At what pressure does the shear modulus of BN (zinc blende) reach 405 GPa, to within 2 GPa? This question is addressed here by calculations with PBEsol in Quantum ESPRESSO. The set of settings at which calculations were possible is limited to 0, 5, 10 and 20 GPa.

A first run is made at 0 GPa, giving 388 GPa. A value that is too low at an extreme setting leaves only one direction open. Accordingly, 5 GPa was examined next, and it gave 397 GPa. On a linear estimate from the last two points, the target should be reached at roughly 9.4 GPa. At 10 GPa, the nearest setting available, the calculation gives 405 GPa. Since this agrees with the target of 405 GPa to within the tolerance, the search concludes after three runs.